# Matching a wanted band gap within a set of crystals of space group Pmm2

Which of these 12 crystals of space group Pmm2 has a band gap of 2.67 eV, within 0.10 eV? To find out, we calculate the band gap candidate by candidate, with PBEsol in CP2K 2026.2. For reference, we list the formation energy of each candidate. These values come from earlier calculations.

```
candidate	formation energy (eV/atom)
TiNi3Ru3W	-0.216
In3Au	-0.009
BaCaHf2O6	-3.464
TiMoN2	-1.332
NiPtMo2	-0.192
Hf2PdPtSiGe	-0.972
In4SbAsP2	-0.155
Sc3AlIn2N6	-1.156
KLaTi2O6	-3.143
ScAlN2	-1.688
Al2In2SbAsP2	-0.264
WSeO6	-1.167
```

In earlier results for crystals of space group Pmm2, crystals whose formation energy is higher mostly have a band gap that is smaller. This gives us a reasonable order in which to try the candidates.

1. Our starting candidate is NiPtMo2. Its band gap turns out to be 0.00 eV.
2. Since the value is too low, the next candidate should have a lower formation energy. We take KLaTi2O6, with −3.143 eV/atom, which gives 1.83 eV.
3. That lies below the target, so we look for a lower formation energy. The choice is BaCaHf2O6, whose formation energy is −3.464 eV/atom, and the result is 3.80 eV.

At this point the search has found no crystal that fits. The wanted formation energy should lie between −3.464 eV/atom and −3.143 eV/atom, as the results and the guiding rule indicate, and no candidate left to try lies in that range. Across three runs, the closest value was 1.83 eV, for KLaTi2O6.